The task is to find the biaxial strain in the (010) plane at which the minimum direct gap of NbPb2SbO6 (Amm2) reaches 1.87 eV, within 0.02 eV. We answer this with PBE calculations in SIESTA 5.4.2. Only the settings -1, 0, +1 and +2 % can be used for runs.

At 0 %, the first calculation gives 1.64 eV. The value is too low. With only one run we cannot tell the direction, so we try +1 % next and get 1.79 eV. A straight line through the last two runs reaches the target at about +1.5 %. The nearest setting available is +2 %, which gives 1.87 eV. The result is within the tolerance, which ends the search.